The aim of this series is to determine at which biaxial strain in the (001) plane the minimum direct gap of ScAlGaInO6 (Cm) reaches 2.813 eV, within 0.040 eV. Calculations with PBEsol in VASP are used to answer this. The available settings are limited to -1.2, 0, +1.2 and +2.4 %, and calculations at intermediate values are not possible.

The initial run was made at +2.4 % and produced 2.495 eV. The starting setting was the most extreme one available. Its value fell short of the target. Settings on the far side do not exist, so the search moved the other way. With +1.2 %, the value is 2.695 eV. A linear estimate from the last two results places the target at about +0.5 %. The run was made at 0 %, the closest setting available, and yielded 2.882 eV. The search ends without a setting that satisfies the tolerance. The target of 2.813 eV falls between the results for the adjacent settings 0 % and +1.2 %, and both remain outside the tolerance. Of these, 0 % comes closest, giving 2.882 eV. A straight line between the two results would reach the target at about +0.4 %.